## NbNO (P2_1/c): adjusting strain along [001] under uniaxial stress to reach a required uniaxial stress

Problem: determine the strain along [001] under uniaxial stress that gives NbNO (P2_1/c) a uniaxial stress of 11.79 GPa ± 1.00 GPa. Method: PET-MAD-S 1.6, as run in UPET. Only the settings -3, -1.5, +1.5 and +3 % can be computed.

The first run, at -1.5 %, gives -6.04 GPa. The value so far is too low. Since more stretching needs more tensile stress, the next setting is +3 %, which gives 11.55 GPa. This agrees with the target of 11.79 GPa to within the tolerance, which ends the search after two runs.